The search covers 9 films that contain strontium. Target: an ionisation energy of 3.42 eV, within 0.08 eV. Each run is one PBE calculation in CP2K 2026.2 for one candidate. Geometry: relaxed with PBEsol before the calculations shown here.

We already know the band gap of every candidate from earlier calculations. Here they are.

| candidate | crystal structure | film | band gap (eV) |
|---|---|---|---|
| Sr2HfTiO6(100) | I4/m | 5.6 Å | 3.643 |
| SrCaTi2O6(100) | I-42m | 5.4 Å | 3.277 |
| SrHfO3(001) | Pnma | 5.7 Å | 3.241 |
| Sr2CuO3(010) | Immm | 7.8 Å | 0.770 |
| Sr3GaN3(0001) | P6_3/m | 8.1 Å | 0.747 |
| BaSrSnO4(001) | – | 13 Å, Sr at the surface | 2.496 |
| Sr2HfSnO6(100) | I4/m | 5.7 Å | 2.998 |
| BaSr4O5(010) | Immm | 7.8 Å | 2.175 |
| SrCaPBr(110) | P4/mmm | 9.2 Å | 0.862 |

Earlier results for films that contain strontium give a useful rule. A larger band gap mostly comes with a higher ionisation energy. So the band gap guides the choice.

We calculate SrHfO3(001) first. It gives 5.21 eV. This is too high. So the next crystal should have a smaller band gap. We take SrCaPBr(110), with band gap 0.862 eV. It gives 3.35 eV. This crystal meets the target of 3.42 eV. The search ends after two runs.